This section follows a search for the biaxial strain in the (001) plane at which the density of Zn2CdO3 (Cmc2_1) equals 5.77 g/cm³ within 0.01 g/cm³, using PBE in the unnamed code. The calculations can only be run at the following settings: 0, +1, +2 and +3 %.

At 0 %, the starting point, the result is 5.90 g/cm³. As stretching a crystal usually lowers its density, and the present value is too high, the search moves towards +1 %. With this setting we obtain 5.85 g/cm³. From a straight line through the two latest points, the target should lie near +2.6 %. The closest setting available, +3 %, yields 5.77 g/cm³. Since this lies within the tolerance, no further runs are needed. In total the search took three runs.